**A target minimum direct gap among crystals that contain sulfur**

We look for a minimum direct gap of 3.9 eV, within 0.1 eV, among 12 crystals that contain sulfur. The candidates are calculated one after the other with PBEsol+D3, run in GPAW. Before we begin, it helps to see what is known. Earlier calculations give the following volumes per atom for the candidates.

| candidate | volume per atom (Å³) |
|---|---|
| CdS (P6_3mc) | 23.967 |
| ZnS (zinc blende) | 18.696 |
| Ga2SeS (P-6m2) | 22.362 |
| SnS2 (CdI2 type) | 21.714 |
| MgZn2S3 (P3m1) | 19.789 |
| ZnS (wurtzite) | 18.699 |
| MgS (rock salt) | 17.137 |
| Al2CdS4 (spinel) | 18.802 |
| Al2HgS4 (spinel) | 18.980 |
| In4Se3S (P3m1) | 27.299 |
| CdZnS2 (P3m1) | 21.251 |
| Al4Se3S (P3m1) | 23.303 |

For crystals that contain sulfur, earlier results suggest a pattern. Where the volume per atom is larger, the minimum direct gap is mostly smaller. We let this guide the search.

1. Our first calculation is for MgZn2S3. The minimum direct gap is 2.3 eV.
2. The result falls short of the target. So we look for a smaller volume per atom and take MgS, with 17.137 Å³. Its result is 3.8 eV.

That value is near enough to the target, and we stop here with this crystal.